Locating the pressure at which Zn2Al3InO8 (R-3m) attains a given mean nearest-neighbour distance

Using GPAW with PBEsol, we determine the pressure at which the mean nearest-neighbour distance of Zn2Al3InO8 (R-3m) comes to 1.9525 Å, allowing a tolerance of 0.0020 Å. Runs are limited to 0, 4, 8 and 12 GPa, and no intermediate settings are available.

Starting at 12 GPa, we obtain 1.9182 Å. Physically, pressure usually brings the atoms closer together. As the value so far is too low, the next run was made with 4 GPa, which yields 1.9396 Å.

Drawing a straight line through the two most recent points gives about -0.8 GPa for the target. The closest setting we can use is 0 GPa, and it yields 1.9516 Å. The target value is thus reached within the tolerance, and the search ends at this point.